For ScGaIn2O6 (R3), we look for the biaxial strain in the (0001) plane giving a mean nearest-neighbour distance of 2.0612 Å, accepting results within 0.0010 Å. The calculations use MACE-MPA-0 in MACE. Calculations can be carried out only at -0.75, 0, +0.75 and +1.5 %, so any answer is restricted to these settings.

The first run, at 0 %, gives 2.0681 Å. At this point the result is too high. It is known that stretching a crystal usually moves its atoms apart, so the search moves to −0.75 %, obtaining 2.0606 Å. That is within the tolerance of the target value, and no further runs are needed. An interpolation between the runs puts the exact target of 2.0612 Å at roughly −0.690 %.